I looked for a crystal among 13 crystals that contain nitrogen whose mean nearest-neighbour distance is 2.740 Å to within 0.040 Å, computing one at a time with PET-OMAD-S in UPET 0.3.1. Candidates and their known mean atomic mass:

```
candidate   structure  mean atomic mass (u)
AlGaInN3         Imm2                 42.26
Si2Ge3SnN8         Pm                 36.06
InAsN2          P-4m2                 54.44
ZrTaV2N4         R-3m                 53.76
Sc6GaInN8          C2                 35.40
B3P2N            P3m1                 18.06
Al2B4P3N3          Cm                 19.35
Ti6CN5           C2/m                 30.77
Sr2CaBiN       P4/mmm                 87.66
ZrTi3N4          Imma                 36.36
Al3P2N           P3m1                 26.15
TaNb3CN3         Pmm2                 64.21
Pb3BiN          Pm-3m                168.92
```

For crystals that contain nitrogen, previous calculations show mean atomic mass and mean nearest-neighbour distance mostly rising together: a higher mean atomic mass, a larger mean nearest-neighbour distance. The choice follows from that.

First candidate AlGaInN3, result 1.965 Å. As the value fell short of the target, Pb3BiN, whose mean atomic mass is higher at 168.92 u, was calculated next and gave 2.730 Å. That is the one, so no further candidates need to be checked.